## Search over strain along [0001] under uniaxial stress for the wanted elastic constant C13 of MgGeN2 (R-3m)

For MgGeN2 (R-3m), we are looking for the strain along [0001] under uniaxial stress that gives an elastic constant C13 of 46 GPa within 1 GPa. Each run is a PBEsol calculation in Quantum ESPRESSO 7.5. For now, the set of settings we can run is limited to -0.8, 0, +0.8 and +1.6 %.

At 0 %, the starting point, the result is 54 GPa. That is too high, and one run doesn't tell us which way to go, so we tried -0.8 % next. It gives 62 GPa. Following a straight line through the last two runs, the target should be near +0.80 %. At +0.8 %, the nearest setting available, we get 46 GPa. This is close enough to the target of 46 GPa, and we stop after three runs.

The runs above are summed up in the table that follows, in the order we ran them.

```
strain (%)  C13 (GPa)
0                  54
-0.8               62
0.8                46
```